# Memo: strain along [0001] under uniaxial stress needed to reach a target density for Hf2Ti3N5 (R-3m)

Question: at which strain along [0001] under uniaxial stress does the density of Hf2Ti3N5 (R-3m) reach 9.25 g/cm³, within 0.01 g/cm³? Calculations with PET-OMAD-S in UPET are used to answer it. Runs are available only at -1, 0, +1 and +2 %.

Run 1 was made at 0 % and gave 9.31 g/cm³.

The value so far is too high. Since stretching a crystal usually lowers its density, the next run moves to +2 %, which gives 9.25 g/cm³. That is within tolerance of the target, so the search stops here.